For Cs3Rb3Br2O2 (Fmmm), the biaxial strain in the (001) plane is sought at which the volume per atom equals 36.93 Å³ within a tolerance of 0.10 Å³. The calculations are done with PBE in VASP. A run may be performed at each of the settings -1.5, 0, +1.5 and +3 %, but at no other setting.

A first run is made at 0 %. It gives 37.79 Å³.

The result so far is too high, and since stretching a crystal usually gives it more volume, the setting -1.5 % is the appropriate next step. It gives 36.92 Å³.

This is within the tolerance, and the search ends here.